The target is a transverse speed of sound of 2.20 km/s, with a tolerance of 0.10 km/s. The candidates are 11 crystals of space group Pmn2_1. The transverse speed of sound comes from PET-OMAD-S calculations in UPET, one crystal at a time.

Earlier calculations provide these values of the mean nearest-neighbour distance:

| candidate | mean nearest-neighbour distance (Å) |
|---|---|
| Zn2GaAgS4 | 2.31 |
| PtIrSi2 | 2.40 |
| InHO2 | 1.43 |
| Pd2SiGe | 2.46 |
| Pt2SiSn | 2.53 |
| Mg2ZnCdHg2Te6 | 2.75 |
| Li3SbO4 | 1.92 |
| GaInSe2 | 2.55 |
| LaLu2ScS6 | 2.61 |
| GaHO2 | 1.38 |
| AlHO2 | 1.36 |

Earlier data on crystals of space group Pmn2_1 link the mean nearest-neighbour distance to the transverse speed of sound. A larger mean nearest-neighbour distance there mostly means a lower transverse speed of sound. This directs the search. The search starts with Li3SbO4. The result is 2.86 km/s. Above the target. The search turns to Zn2GaAgS4, whose mean nearest-neighbour distance is 2.31 Å, a larger value. Its result is 2.47 km/s. By a straight line through the last two results, the target lies at a mean nearest-neighbour distance of about 2.58 Å. Among those not yet calculated, LaLu2ScS6 is closest, with 2.61 Å. Its result is 2.16 km/s. The crystal meets the target. No further candidates are needed.